This search varies the biaxial strain in the (001) plane for Hf6CoNi3Si6 (Cm) until its density comes within 0.020 g/cm³ of 9.854 g/cm³. Each run uses PET-OMat-S in UPET. Runs are possible only at -1.5, -0.75, 0, +0.75 and +1.5 %.

A run at +0.75 % opens the search with 9.944 g/cm³. With the value too high, the search turns to +1.5 %, because stretching a crystal usually lowers its density. The run gives 9.849 g/cm³. This lies within the tolerance, so the search ends after two runs. To reach 9.854 g/cm³ exactly, interpolation suggests a setting of about +1.461 %.